## Volume per atom as a selection criterion for crystals of three elements

Among 14 crystals of three elements, which one has a volume per atom of 26.40 Å³, to within 0.80 Å³? Candidates are calculated one after the other with revPBE in ABINIT 10.8.3.

The known values of mean atomic mass for the candidates are given below.

```
candidate                  mean atomic mass (u)
ZrHfS4 (P-4m2)                             66.3
CaTiO3 (cubic perovskite)                  27.2
SiGe5N8 (F-43m)                            35.9
CaPbTe2 (P4/mmm)                          125.6
HfGeO4 (P-4m2)                             52.5
CaPbSe2 (P4/mmm)                          101.3
MgSiN2 (P3m1)                              20.1
YGaN2 (P3m1)                               46.7
Hf5SiN8 (F-43m)                            73.8
Al2PN (R3m)                                24.7
CaPbS2 (P4/mmm)                            77.8
ZnSiN2 (R3m)                               30.4
AlB3N4 (P-43m)                             14.4
BaTiO3 (cubic perovskite)                  46.6
```

Among crystals of three elements, a higher mean atomic mass has mostly been found together with a larger volume per atom in earlier results, and the search is directed accordingly.

The search begins with CaPbTe2. Its volume per atom is calculated to be 35.19 Å³. Being above the target, this result points to a crystal with a lower mean atomic mass. CaPbSe2, whose mean atomic mass is 101.3 u, gives 29.23 Å³. Fitting a straight line to the last two points gives a mean atomic mass of roughly 89.8 u for the target. Among the candidates left, CaPbS2, with 77.8 u, is closest. Its result is 26.08 Å³. This crystal is therefore the one sought, and the search ends after three runs.